### Finding the uniaxial strain along z that gives AlN (wurtzite) the wanted volume per atom

I looked for the uniaxial strain along z that brings the volume per atom of AlN (wurtzite) to 10.40 Å³, within 0.02 Å³, using PBEsol in the unnamed code. We can only run at -3, -2.4, -1.8, -1.2, -0.6 and 0 %, which means the closest match among those is the best we can report.

The first run, at 0 %, gives 10.46 Å³. The value so far is too high. Since stretching a crystal usually gives it more volume, the next setting to try is -1.8 %, which gave 10.27 Å³. From the last two runs, a linear estimate gives about -0.57 %. The next run is at -0.6 %, the closest setting available, and it gives 10.40 Å³. That's within the tolerance, so the search is done.